Calculations at the PET-OMAD-S level in UPET are used here to find at which biaxial strain in the (0001) plane the volume per atom of Al5GaAs2N4 (P3m1) equals 13.7 Å³, within 0.1 Å³. For now, the runs are limited to the settings -1.5, 0, +1.5 and +3 %.

A first run at 0 % comes out at 14.0 Å³. So far the result is too high. It is known that stretching a crystal usually gives it more volume. Following this, the search moves to -1.5 % and obtains 13.7 Å³. This lies within the tolerance, so the search ends here.